Which of 11 crystals of two elements has a band gap of 1.45 eV, within 0.20 eV? The candidates were calculated one at a time with G0W0@r2SCAN in VASP to answer this. The geometries were taken from an earlier relaxation with r2SCAN.

For every candidate, the table below gives the mean atomic mass, which was known beforehand.

| candidate | mean atomic mass (u) |
|---|---|
| PbS2 (I4/mcm) | 90.44 |
| ZnTe (P6_422) | 96.49 |
| MgTe (rock salt) | 75.95 |
| BP (wurtzite) | 20.89 |
| LaN (rock salt) | 76.46 |
| HfO2 (Pnma) | 70.16 |
| AlAs (zinc blende) | 50.95 |
| Si4Ge (C2/m) | 36.99 |
| Al2O3 (C2/m) | 20.39 |
| MgSe (P4_2/mnm) | 51.64 |
| SnO2 (P4_2/nmc) | 50.24 |

For crystals of two elements, previous results indicate that the band gap is mostly smaller when the mean atomic mass is higher, and the search made use of this.

PbS2 is taken first, and its band gap comes to 0.66 eV.

As the result falls short of the target, LaN, with a lower mean atomic mass of 76.46 u, is calculated next and gives 0.29 eV.

The result for LaN moved away from the target, against the rule of thumb, so the mean atomic mass is evidently not all that counts. The search goes on. Since the result lies below the target, the next candidate has a lower mean atomic mass. It is HfO2, at 70.16 u, and it gives 4.89 eV.

The two most recent results, joined by a straight line, point to a mean atomic mass near 74.87 u, and MgTe, with 75.95 u the closest of those left, gives 1.51 eV.

This crystal meets the target within the tolerance and ends the search.